The volume per atom of Ga4AsP3 (Pmm2) as a function of share of P replaced by N

We ask at which share of P replaced by N the volume per atom of Ga4AsP3 (Pmm2) reaches 21.6 Å³, within 0.4 Å³. MACE-MPA-0 calculations in MACE 0.3.16 answer this. Calculations are available only at 0, 33.3, 66.7 and 100 %.

A first run at 66.7 % yields 16.6 Å³.

The result is too low. To find the direction, we run at 33.3 % and obtain 18.9 Å³.

The direction is right. The step was not large enough, so we continue to 0 %. It gives 21.5 Å³.

It matches the target of 21.6 Å³ within the tolerance. No further runs are needed.